The question: at which pressure does the lattice parameter c of SrTiSi2 (Pmc2_1) reach 7.049 Å, within 0.003 Å? Calculations with PBEsol in VASP 6.6.1 answer it. Runs are available only at 0, 2, 4 and 8 GPa.

The starting point is 0 GPa. There the value is 7.116 Å.

So far the value is too high. We know that pressure usually shortens the lattice parameters. The search therefore moves to 2 GPa. The result is 7.089 Å.

By a linear estimate, the target lies at about 5.0 GPa. The nearest setting available is 4 GPa, which yields 7.064 Å.

The direction was correct. The step was too short. At 8 GPa, further along, the value is 7.048 Å.

The target was 7.049 Å. This result lies within the tolerance, so we stop after four runs.